**Searching over the pressure for a wanted Fermi velocity of TaS2 (R-3m)**

Which pressure gives TaS2 (R-3m) a Fermi velocity of 5.872 ×10⁵ m/s? A result within 0.030 ×10⁵ m/s counts as a hit. Runs are made with MGGAC in VASP 6.6.1. These calculations start from structures relaxed with r2SCAN+D3(BJ). Only a fixed set of settings is available. These are 0, 2, 4 and 6 GPa.

We start at 0 GPa. The result is 5.328 ×10⁵ m/s. The first run sits at one end of the available settings. Its value is too low. Settings on one side remain to be tried. Next comes 2 GPa, with a result of 5.525 ×10⁵ m/s. A straight line through the last two runs reaches the target at about 5.5 GPa. The nearest available setting is 6 GPa. It gives 5.869 ×10⁵ m/s. This result matches 5.872 ×10⁵ m/s within the tolerance. So the search is complete.